My aim was a crystal with a formation energy of -0.6601 eV/atom, within 0.0700 eV/atom, chosen from 11 crystals that contain tungsten. I calculated each candidate's formation energy in turn with PBEsol in VASP.

Here is the mean nearest-neighbour distance of each candidate, as found in earlier calculations.

| candidate | structure | mean nearest-neighbour distance (Å) |
|---|---|---|
| Ba2CuWO6 | I4/m | 2.1011 |
| ZnWO4 | P2/c | 1.8806 |
| Ta2WMo3 | P4/mmm | 2.7441 |
| WMo7N8 | P-6m2 | 2.1446 |
| HfTa3WC5 | Imm2 | 2.2093 |
| CrWMo2N4 | P3m1 | 2.1014 |
| CrWO6 | Imma | 1.7320 |
| WSe3 | P-1 | 2.3982 |
| CoNiW8Si2 | P422 | 2.4798 |
| Ti4TaW3C4 | Cm | 2.0888 |
| Hf2NbWGe8 | Pmmm | 2.7578 |

For crystals that contain tungsten, earlier results show a clear tendency: a larger mean nearest-neighbour distance mostly comes with a higher formation energy. I let this guide the choice. I started with WSe3, which gives -0.0682 eV/atom. The value is too high, so the next candidate has a smaller mean nearest-neighbour distance: WMo7N8, at 2.1446 Å, giving -0.6155 eV/atom. That value is what I was looking for, so the search ends with this crystal.